Finding the biaxial strain in the (001) plane at which GaInAsP (Cm) reaches a target minimum direct gap

At which biaxial strain in the (001) plane does the minimum direct gap of GaInAsP (Cm) come to 0.843 eV, within 0.004 eV? This is determined with HSE06@PBE in GPAW 26.7.0. Prior to these calculations, the structures were relaxed with PBE. Calculations are available only at -2.25, -1.5, -0.75 and 0 %.

Starting at -0.75 %, the result is 0.817 eV.
This falls short of the target, and a single point does not show which way to move. A run at -1.5 % gives 0.844 eV.
This is within tolerance of the target, and the search ends.